**Finding the shear strain between [1-100] and [11-20] that gives C (P6_3/mmc) a target minimum optical phonon frequency**

This workflow looks for the shear strain between [1-100] and [11-20] that brings the minimum optical phonon frequency of C (P6_3/mmc) to 37.6 cm⁻¹, with a tolerance of 0.7 cm⁻¹. The calculations use r2SCAN+rVV10 in the unnamed plane-wave code. No run can be made at settings other than 0, +1.12, +2.25 and +3.38 %.

A first run is made at 0 %. It gives 50.7 cm⁻¹. The first run used the setting at one end of the available range, and its result was too high. Only settings on one side of it remain, so the next run uses +1.12 %, which gives 49.1 cm⁻¹. The change was in the right direction but too small. Moving further, to +2.25 %, gives 43.9 cm⁻¹. A straight line through the last two runs reaches the target at about +3.6 %. The nearest available setting is +3.38 %, which gives 37.6 cm⁻¹. With this result inside the tolerance, the workflow stops, having used four runs in total.